## Which share of Hg replaced by Zn gives CdHg3S4 (P-43m) the wanted formation energy

I want to know at which share of Hg replaced by Zn the formation energy of CdHg3S4 (P-43m) reaches -0.2740 eV/atom, within 0.0200 eV/atom. I answer this with MACE-MPA-0 calculations in MACE. The available runs cover 0, 33.3, 66.7 and 100 % and nothing in between.

Starting at 100 %, I obtain -0.7589 eV/atom. My first run used a setting at one end of the available range, and the value came out too low. That left only the settings on one side. I ran 33.3 % next, and it gave -0.4210 eV/atom. A straight line through the last two runs reaches the target at about 4 %. The nearest setting available is 0 %, which gives -0.2611 eV/atom. That is close enough, so no further runs were needed.

Each run discussed in this entry appears in the following table, in the order it was made.

<table>
<tr><th>share replaced (%)</th><th>formation energy (eV/atom)</th></tr>
<tr><td>100</td><td>-0.7589</td></tr>
<tr><td>33.3</td><td>-0.4210</td></tr>
<tr><td>0</td><td>-0.2611</td></tr>
</table>